The aim is to find, among 13 sheets that contain tungsten, a crystal whose ionisation energy is 5.0 eV to within 0.1 eV. The ionisation energy was computed with r2SCAN in VASP, one candidate at a time. For each candidate, the mean nearest-neighbour distance is already known from earlier calculations, as listed below.

| candidate | mean nearest-neighbour distance (Å) |
|---|---|
| W2SeS3 | 2.428 |
| Cu2WS4 | 2.255 |
| W2Te3S | 2.564 |
| WSeS | 2.449 |
| Nb2WSe6 | 2.568 |
| WMoSeS3 | 2.424 |
| W3Te2S4 | 2.480 |
| WMo2Se6 | 2.531 |
| WMoSe2S2 | 2.446 |
| W2MoSe2S4 | 2.431 |
| W2MoTe4Se2 | 2.640 |
| WO2 | 2.044 |
| W3MoSe8 | 2.534 |

The choice is guided by earlier results for sheets that contain tungsten: those with a larger mean nearest-neighbour distance mostly have a lower ionisation energy.

1. The search begins with WMoSeS3. Its ionisation energy is 5.9 eV.
2. Too high a value calls for a larger mean nearest-neighbour distance. The next candidate is Nb2WSe6, at 2.568 Å, and it gives 5.6 eV.
3. This is above the target, so we turned to W2MoTe4Se2, whose mean nearest-neighbour distance of 2.640 Å is larger. Its result is 5.0 eV.

That matches the target of 5.0 eV, so this is the crystal sought, found after three runs.